It is to be determined which of 11 crystals of space group R3 reaches a band gap of 0.53 eV, with a tolerance of 0.10 eV. The calculations are run one candidate at a time in CP2K, with PBE.

The mean nearest-neighbour distance of each candidate, known from earlier calculations, is listed in the table below.

```
candidate    mean nearest-neighbour distance (Å)
K6TaNbSe8                                  2.778
Y2Sc3GaN6                                  2.101
TiAlRuBiO6                                 1.969
AlFe2BiO6                                  1.986
LiTaNbHO6                                  1.762
ScAl3O6                                    1.899
Co4SiGe3                                   2.349
HfZn2SiO6                                  1.888
CoNi3Sn4                                   2.671
ScAlGa2Se6                                 2.569
ScAlGaInSe6                                2.605
```

For crystals of space group R3, earlier results indicate that the band gap is mostly smaller when the mean nearest-neighbour distance is larger. This trend was applied when selecting candidates.

The search is started with CoNi3Sn4. Its band gap is found to be 0.00 eV.

Too low a value is found, so the search moves to a smaller mean nearest-neighbour distance. For ScAlGa2Se6, with 2.569 Å, 0.47 eV is obtained.

The search is complete at this point. The crystal sought is this one, found after two runs.